## Locating the pressure at which Cs2AgBiCl6 (Fm-3m) reaches a set maximum zone-centre phonon frequency without LO shift

Target: a maximum zone-centre phonon frequency without LO shift of 323 cm⁻¹ for Cs2AgBiCl6 (Fm-3m), give or take 3 cm⁻¹. The setting to find is the pressure. Calculations are done with PBEsol in VASP 6.6.1. The available settings are 0, 1, 2 and 4 GPa. There are no runs at any other setting.

We start at 0 GPa. That gives 274 cm⁻¹. Too low at an extreme setting means the search can only move one way. The next run uses 1 GPa and returns 288 cm⁻¹. A straight line through the last two runs reaches the target at about 3.5 GPa. The nearest available setting is 4 GPa, which gives 325 cm⁻¹. That is close enough to 323 cm⁻¹, within the tolerance, so the search ends after three runs.